At what strain along [010] under uniaxial stress does La2LuAlO6 (C2/m) have a volume per atom of 12.77 Å³, to within 0.01 Å³? I find out with calculations in UPET, using PET-OMat-S. For this question I am restricted to runs at -3.6, -2.4, -1.2 and 0 %.

Beginning with 0 %, I get 12.91 Å³.

The value so far is too high. Since stretching a crystal usually gives it more volume, I move to -1.2 %, which gives 12.84 Å³.

On a straight line through the last two runs the target lies at about -2.4 %, so I go to -2.4 %, the nearest setting on offer. It gives 12.77 Å³.

With this value inside the tolerance, the search is complete after three runs.